### A target effective hole mass among crystals that contain bismuth

Calculations with r2SCAN+D3(BJ) in VASP are made one candidate at a time, to find which of 9 crystals that contain bismuth has an effective hole mass of 0.682 mₑ, within 0.050 mₑ. As a starting point, here is the minimum direct gap of each candidate from earlier calculations.

| candidate | structure | minimum direct gap (eV) |
|---|---|---|
| Bi2Se2ICl | Pmn2_1 | 1.978 |
| BiSbTe2Se | R3m | 0.347 |
| BiSbTe3 | R3m | 0.473 |
| Cd3Bi2S2Cl8 | C2/m | 3.125 |
| Bi4As2Se3 | P-3m1 | 0.511 |
| BiBrO | P4/nmm | 2.771 |
| BiTeI | P6_3mc | 1.540 |
| BiI3 | R-3 | 2.771 |
| BiCl | C2/m | 0.819 |

Earlier results for crystals that contain bismuth show that those with a larger minimum direct gap mostly have a larger effective hole mass as well, which helps guide the choice.

1. To begin, Bi2Se2ICl is calculated. Its effective hole mass is 0.816 mₑ.
2. Since the value is above the target, BiTeI follows, its minimum direct gap of 1.540 eV being smaller. It returns 0.787 mₑ.
3. Too high, then. Next is BiCl, whose minimum direct gap of 0.819 eV is smaller, and it yields 0.321 mₑ.

After three runs, the search ends without a match. Judging by the results so far and the rule that steered the search, the crystal being sought should have a minimum direct gap between 0.819 eV and 1.540 eV, yet none of the untried candidates falls in that range. The nearest result came from BiTeI, at 0.787 mₑ.